At which biaxial strain in the (010) plane does the in-plane stress of Zr3HfO8 (Amm2) reach −3.163 GPa, within 0.300 GPa? r2SCAN calculations in VASP are used to find out. Runs are available only at -1, -0.5, +0.5 and +1 %.

A first calculation at −0.5 % yields −1.545 GPa. The result so far is too high. Since more stretching needs more tensile stress, the next run uses −1 %, which gives −3.142 GPa. The search is complete after two runs, since this value is within the tolerance.